**Setting the band gap of Ga3InSe4 (Cm) through the choice of strain along [100] under uniaxial stress**

At which strain along [100] under uniaxial stress does the band gap of Ga3InSe4 (Cm) come to 0.70 eV, within 0.01 eV? This is determined with PBE+D3 in SIESTA. The structures had been relaxed with PBE+D3(BJ) before these calculations. Computations were restricted to 0, +0.75, +1.5 and +2.25 %.

The calculation at 0 % comes first and gives 0.63 eV. The first run used an extreme setting and gave a value below the target, so only settings on one side remain. The next is +0.75 %, which gives 0.69 eV. This meets the target within tolerance, which ends the search.